**Ta2Nb4CN2 (C2): finding the right strain along [001] under uniaxial stress for a target density**

Take Ta2Nb4CN2 (C2). Which strain along [001] under uniaxial stress gives it a density of 10.649 g/cm³, to within 0.004 g/cm³? We'll find out by running PBEsol in CP2K. We can't pick any setting we like. We can run at -1, -0.5, 0, +0.5 and +1 %, and only there.

Let's begin at 0 %. We get 10.624 g/cm³. The last value was too low. We know stretching a crystal usually lowers its density. That tells us the side to search. −0.5 % is next, and it gives 10.647 g/cm³. That is inside the tolerance. We end the search after two runs.